A target electron affinity of 3.27 eV, with a tolerance of 0.02 eV, is set for ZnS (zinc blende). The required thickness of a film with (110) faces is located by calculations with HSE06@PBE in GPAW. The geometries used here were obtained from an earlier relaxation with PBEsol. No settings other than 3.8, 7.6, 11.4 and 15.1 Å can be used for runs.

A first run is made at 7.6 Å and gives 3.20 eV.

The value falls short of the target. Since the direction is not known from a single run, a second run is made at 11.4 Å, giving 3.27 eV. With this, 3.27 eV is reached within the tolerance, and no further setting is tried.